# Screening crystals that contain hafnium for a wanted formation energy

Goal: among 13 crystals that contain hafnium, find one with a formation energy of -0.7328 eV/atom (tolerance 0.1000 eV/atom). Each candidate is calculated separately in VASP at the LDA level.

Earlier calculations give the mean nearest-neighbour distance of each candidate:

| candidate | structure | mean nearest-neighbour distance (Å) |
|---|---|---|
| HfTiPb2O6 | P4/mmm | 2.12 |
| ZrHfCo4Si2Ge2 | Amm2 | 2.34 |
| HfSi2GeN4O2 | P1 | 1.71 |
| KLaHf2O6 | Pmm2 | 2.16 |
| ZrHfPb2O6 | Pmm2 | 2.12 |
| ScHfInCo2 | Cmmm | 2.56 |
| Sr2HfFeO6 | Fm-3m | 2.04 |
| Hf2NbCN2 | P-3m1 | 2.23 |
| Ba2HfTiO6 | P4mm | 2.12 |
| HfSi | Cmmm | 2.70 |
| HfWSe2S2 | P-6m2 | 2.52 |
| Hf2WMoO8 | Cmmm | 1.99 |
| Zr2HfMoSi4 | Pm | 2.53 |

For crystals that contain hafnium, earlier results link a larger mean nearest-neighbour distance with a higher formation energy in most cases. Candidates are picked with this in mind. The first calculation, for KLaHf2O6, gives -3.7033 eV/atom. The result is below target. Next comes HfSi, whose mean nearest-neighbour distance is larger at 2.70 Å, and it gives -0.5456 eV/atom. Linear estimate: target at a mean nearest-neighbour distance near 2.67 Å. Of the remaining candidates, ScHfInCo2 at 2.56 Å comes closest. Result: -0.4170 eV/atom. Contrary to the guide, ScHfInCo2 gives a result further from the target. The search goes on with the mean nearest-neighbour distance as a rough pointer only. Since the value is too high, a crystal with a smaller mean nearest-neighbour distance is chosen next. This is HfWSe2S2, with 2.52 Å, and it gives -0.9581 eV/atom. The result lies below the target. The next candidate therefore has a larger mean nearest-neighbour distance: Zr2HfMoSi4, at 2.53 Å, which gives -0.7656 eV/atom. Close enough to -0.7328 eV/atom, so this crystal is the answer. Stopped after five runs.